**Locating the pressure that gives Sr2HfTiO6 (P4/mmm) a chosen mean nearest-neighbour distance**

Target: a mean nearest-neighbour distance of 2.097 Å for Sr2HfTiO6 (P4/mmm), within 0.002 Å. The setting varied is pressure, and each run uses PBEsol in VASP. Runs can be performed only at 0, 2.5, 5 and 10 GPa.

At 0 GPa, the first result is 2.130 Å. With the result too high and given that pressure usually brings the atoms closer together, the search moves to 2.5 GPa: 2.121 Å. A linear estimate from the last two runs puts the target near 9.2 GPa. The closest setting available, 10 GPa, gives 2.096 Å. The result is close enough to the target, and no further runs are needed.